## Finding the share of W replaced by Mo that gives W2Se3S (single layer) a target lattice parameter a

We search for the share of W replaced by Mo that sets the lattice parameter a of W2Se3S (single layer) to 3.320 Å within 0.004 Å. Each run uses GFN1-xTB in tblite. Calculations are available only at 0, 25, 50, 75 and 100 %.

The initial setting is 100 %. It yields 3.342 Å. Starting from the end of the range gives a value that exceeds the target. All remaining settings lie on one side. The next choice is 75 %, giving 3.318 Å.

The target, 3.320 Å, is thus met within the tolerance. In total the search took two runs. The exact value 3.320 Å corresponds to roughly 77.1 %, by interpolation between the runs.